Screening crystals of 5 elements by band gap

We search 13 crystals of 5 elements for a band gap of 3.08 eV, allowing 0.10 eV. One candidate at a time is calculated with PBEsol in VASP.

Earlier calculations give the formation energy of each candidate:

```
candidate	formation energy (eV/atom)
RbKInCuCl6 (F-43m)	-1.36
Mg3CdTeSeS2 (Pmm2)	-1.01
SrNiWPbO6 (F-43m)	-1.96
Li2Ta3NbAg2O12 (R3)	-2.37
BaSrNbAlO6 (F-43m)	-3.12
Sc2AlGa3PN5 (P3)	-1.04
Mg2Cd6TeSe4S3 (Cm)	-0.72
LaLuYAlO6 (R3)	-3.35
Y6AlGaCd2S14 (P3)	-1.60
BaSrScTaO6 (P4/nmm)	-3.29
Au2HgSnTe2S2 (Fmm2)	-0.06
V4AlGaBi2O16 (P1)	-2.18
BaSrNbBiO6 (I-4)	-2.58
```

Guide for the search: in earlier results for crystals of 5 elements, a higher formation energy mostly came with a smaller band gap.

The first candidate is Sc2AlGa3PN5, with a band gap of 2.28 eV. Below the target: the next choice is Y6AlGaCd2S14, with a lower formation energy of −1.60 eV/atom, giving 2.10 eV. The rule of thumb fails for Y6AlGaCd2S14, whose result moved away from the target. The formation energy is therefore not the only thing that counts. We need a higher value, so we choose Li2Ta3NbAg2O12, with a lower formation energy of −2.37 eV/atom. Its result is 2.04 eV. For Li2Ta3NbAg2O12, the result lies further from the target than before. This shows that the formation energy does not determine everything. Since the value is below the target, a candidate with a lower formation energy follows: BaSrScTaO6, at −3.29 eV/atom. Result: 3.06 eV. The match is within the tolerance, so the search over crystals is complete.